We search 11 crystals of three elements for an effective electron mass of 0.48 mₑ, within 0.02 mₑ. Candidates are calculated one by one with LDA in SIESTA 5.4.2. Before these calculations, each structure was relaxed with PBE+D3(BJ). We already know the minimum direct gaps from earlier calculations. They are:

\begin{tabular}{lrr}
\hline
candidate & structure & minimum direct gap (eV) \\
\hline
Mo2TeS3 & Imm2 & 0.7 \\
Ga3Te2Se & Cm & 0.7 \\
AlB4N5 & Fmm2 & 2.9 \\
MoSeS & R3m & 1.7 \\
Ta2Mo2O11 & R-3m & 2.4 \\
MgGeO2 & Amm2 & 1.4 \\
SbSI & Pnma & 1.5 \\
Ga4SeS3 & P3m1 & 1.2 \\
AlAuCl4 & C2/m & 1.9 \\
MgSn3O4 & P4mm & 1.8 \\
MgSnO2 & Amm2 & 1.3 \\
\hline
\end{tabular}

For crystals of three elements, earlier results show that a larger minimum direct gap mostly goes with a larger effective electron mass. This guides the choice.

The first candidate is Ga4SeS3. Its effective electron mass comes out as 0.15 mₑ. Since the value is too low, the next candidate has a larger minimum direct gap. That is Ta2Mo2O11, with 2.4 eV. Its result is 0.66 mₑ. The last two results, joined by a straight line, point to a minimum direct gap of about 2.0 eV. Nearest among the remaining crystals is AlAuCl4, with 1.9 eV. Its result is 0.49 mₑ. So this crystal is the one. The search took three runs.